From a set of 11 crystals of space group C2/m, a crystal with a band gap of 1.1 eV (tolerance 0.2 eV) is sought. The calculations are carried out with r2SCAN in the unnamed plane-wave code, for one candidate at a time. The following table lists the volume per atom of the candidates, taken from previous calculations.

```json
[
  {"candidate": "NbAs2", "volume per atom (Å³)": 18.2},
  {"candidate": "Te3As2", "volume per atom (Å³)": 30.8},
  {"candidate": "Al3Cu2", "volume per atom (Å³)": 14.5},
  {"candidate": "Si", "volume per atom (Å³)": 21.0},
  {"candidate": "Nb2O5", "volume per atom (Å³)": 14.0},
  {"candidate": "MoTe2", "volume per atom (Å³)": 27.0},
  {"candidate": "MgO", "volume per atom (Å³)": 9.3},
  {"candidate": "NiO2", "volume per atom (Å³)": 10.3},
  {"candidate": "AgO2", "volume per atom (Å³)": 11.5},
  {"candidate": "Te", "volume per atom (Å³)": 32.7},
  {"candidate": "HfSiO4", "volume per atom (Å³)": 11.1}
]
```

Earlier results for crystals of space group C2/m show that those with a larger volume per atom mostly have a smaller band gap. This trend guides the choice of the next candidate. Calculated first, Te3As2 gives a band gap of 0.6 eV. Too low. The search turns to MoTe2, whose volume per atom of 27.0 Å³ is smaller, and finds 1.0 eV. After two runs, MoTe2 is found to meet the 1.1 eV target, with a calculated value of 1.0 eV.